The task is to find the thickness of a film with (110) faces that brings the electron affinity of ZnS (zinc blende) to 3.549 eV, within 0.020 eV, with PBEsol calculations in VASP 6.6.1. No settings other than 3.8, 7.6, 11.4 and 15.1 Å were accessible to the calculations.

The initial run at 15.1 Å yields 3.723 eV. The first run, at the extreme end of the available settings, gives a value above the target, so only the settings on one side remain. The next is 7.6 Å, which gives 3.562 eV. This lies within the tolerance, and the search ends after two runs.